We want to find the biaxial strain in the (11-20) plane at which Si4Ge5Sn (R3m) has a volume per atom of 23.463 Å³, to within 0.070 Å³, using PBE in VASP. The calculations can only be carried out at -2, -1, 0, +1 and +2 %, so the answer has to come from among these settings.

At +1 %, the first calculation yields 23.805 Å³. Our current value is too high. Physics points the way here: stretching a crystal usually gives it more volume. Following that, we moved to 0 % and obtained 23.454 Å³. The result is within the tolerance, which completes the search after two runs.